# Finding the biaxial strain in the (0001) plane that gives YMoSe3 (P3m1) a chosen net spin moment per atom

Here we look for the biaxial strain in the (0001) plane at which the net spin moment per atom of YMoSe3 (P3m1) equals 0.206 μB, within 0.005 μB, based on LDA calculations in PySCF. Each crystal structure had first been relaxed with PBE+D3(BJ), and these calculations build on that. Runs are available only at the following settings: 0, +1.2, +2.4 and +3.6 %.

A first run at 0 % yields 0.192 μB. A first run at the edge of the range gave too low a value. There is nothing further out to try, so the search moves inward to +1.2 %, which yields 0.204 μB. That is within the tolerance, so the search ends here.